**Matching a specified shear modulus among crystals of four elements**

Using UPET 0.3.1 and PET-OMAD-S+D3(BJ), the shear modulus is calculated for candidates from a set of 8 crystals of four elements, one at a time, until a value within 1.00 GPa of 30.51 GPa is found. Table: mean nearest-neighbour distance of each candidate, taken from earlier calculations.

| candidate | mean nearest-neighbour distance (Å) |
|---|---|
| Al4Ga3As6N (R3m) | 2.3167 |
| Mg3Bi2S2Cl8 (C2/m) | 2.5795 |
| Mg3Zn3Al4N8 (C2) | 1.9305 |
| Al5GaAs2P4 (Cm) | 2.3593 |
| Al2BSb2As (I-4m2) | 2.3780 |
| Al3GaTeSe3 (Cm) | 2.4652 |
| GeSnBi4Se8 (Cm) | 2.8029 |
| Mg2Cd2Te3Se (Fmm2) | 2.6430 |

For crystals of four elements, earlier results indicate that mean nearest-neighbour distance and shear modulus mostly move in opposite directions: a larger mean nearest-neighbour distance goes with a lower shear modulus. This relation is used to select candidates.

Starting with Mg3Zn3Al4N8, the calculation yields a shear modulus of 69.00 GPa. The value is too high. Mg3Bi2S2Cl8, with its larger mean nearest-neighbour distance of 2.5795 Å, is calculated next and yields 14.31 GPa. The two most recent results, on a straight line, reach the target at a mean nearest-neighbour distance of approximately 2.3873 Å. Calculated next: Al2BSb2As (2.3780 Å), with 35.75 GPa. Joining the last two results by a straight line gives a mean nearest-neighbour distance of about 2.4272 Å for the target. The closest candidate left is Al3GaTeSe3, at 2.4652 Å, which yields 20.30 GPa. The search ends here without a candidate. According to the rule that guided it and the values computed so far, the wanted crystal would have a mean nearest-neighbour distance from 2.3780 Å to 2.4652 Å, and none of the candidates not yet computed lies in that interval. Of the crystals computed, Al2BSb2As came closest, at 35.75 GPa.